We want to find the biaxial strain in the (0001) plane at which IrPbAsP (P3m1) has an in-plane stress of -1.6 GPa, with a tolerance of 0.3 GPa. To do this, we run r2SCAN calculations in VASP at several settings. Runs were not possible at arbitrary settings. We could use -2, -1, +1 and +2 % and no others.

We begin at -2 % and obtain -3.4 GPa. The result so far is too low. Since more stretching needs more tensile stress, the next setting should lie on the side that corrects this, so we ran +1 %, which gave 1.6 GPa. The last two runs define a straight line, and it meets the target at about -0.9 %. Since -1 % is the nearest setting we can use, we run there and find -1.7 GPa. That is close enough to the target of -1.6 GPa, and no further runs were needed. In total the search took three runs.